Our task is to find the biaxial strain in the (100) plane that brings the density of Cd3Te2Se (C222) to 6.28 g/cm³, within 0.01 g/cm³. Each trial is a calculation with PBE, run in GPAW. The choice is restricted. Runs are possible at -4.5, -3, -1.5 and 0 %, and not at values in between.

At 0 %, the starting point, the value comes out as 6.19 g/cm³. Here the result is too low. Since stretching a crystal usually lowers its density, we can tell where to look rather than guess. The next run uses -3 %, and it yields 6.36 g/cm³.

Following the straight line through the last two runs leads to about -1.6 %. So the next run is at -1.5 %, which yields 6.28 g/cm³. That value is near enough to the target, so we stop after three runs.

The following table sums up the runs. They are listed in the same order as they were performed.

```
strain (%)  density (g/cm³)
0                      6.19
-3                     6.36
-1.5                   6.28
```